You wanted to know what biaxial strain in the (0001) plane brings the effective electron mass of Mo2Se3S (P-6m2) to 0.601 mₑ, give or take 0.004 mₑ. I ran PBEsol calculations in SIESTA to find out. The structures had already been relaxed with PBE+D3(BJ) before any of these calculations. The set-up only allows runs at -1.5, -1, -0.5 and 0 %, so I can't check any intermediate values.

To begin with I did a run at 0 % and got 0.673 mₑ. The first run used a setting at one end of the range, and its result was too high. That leaves only the settings on one side, so I tried -0.5 % next, which gave 0.635 mₑ. A linear estimate from the last two points puts the target at roughly -0.95 %, so the next run was at -1 %, the closest available setting, giving 0.602 mₑ. That falls within the tolerance, so no further runs were needed.

I've listed every run below in the order it was carried out.

```json
[
  {"strain (%)": 0, "electron mass (mₑ)": 0.673},
  {"strain (%)": -0.5, "electron mass (mₑ)": 0.635},
  {"strain (%)": -1, "electron mass (mₑ)": 0.602}
]
```